**Searching crystals that contain strontium for a wanted maximum zone-centre phonon frequency without LO shift**

The goal here is to find, among 15 crystals that contain strontium, one with a maximum zone-centre phonon frequency without LO shift of 142.95 cm⁻¹, within 20.00 cm⁻¹. Candidates were calculated one after another with SevenNet-l3i5 in SevenNet 0.13.0. Below are the candidates with their mean atomic mass, a property known in advance.

| candidate | mean atomic mass (u) |
|---|---|
| BaSrZr2O6 (I-42m) | 50.3 |
| Sr2CaRu3O9 (P4/mmm) | 44.2 |
| SrCaTa2O6 (P4/mmm) | 58.6 |
| BaSr2Zr3O9 (P4/mmm) | 48.7 |
| Sr2TiTaSe6 (P4/mmm) | 87.8 |
| SrCaCrBiSe6 (F-43m) | 86.2 |
| SrRu2PbO6 (Imm2) | 59.3 |
| SrPb2TeO6 (Fm-3m) | 72.6 |
| SrCaCu2Se4 (P4/mmm) | 71.3 |
| Sr2NbPbO6 (Fm-3m) | 57.1 |
| SrZnPt (Ima2) | 116.0 |
| SrSc2HfGe2 (I4mm) | 83.5 |
| SrZrTi2O6 (P4/mmm) | 37.1 |
| SrHf2PbO6 (Fm-3m) | 74.8 |
| BaSrV2S6 (P-6m2) | 51.9 |

Earlier data on crystals that contain strontium point the way here. Those with a higher mean atomic mass mostly show a lower maximum zone-centre phonon frequency without LO shift. The search begins with SrPb2TeO6, which gives 746.79 cm⁻¹. Since the value is too high, the next candidate should have a higher mean atomic mass. That is SrZnPt, at 116.0 u, and it yields 151.89 cm⁻¹. This crystal is the one we were looking for, so the search stops here.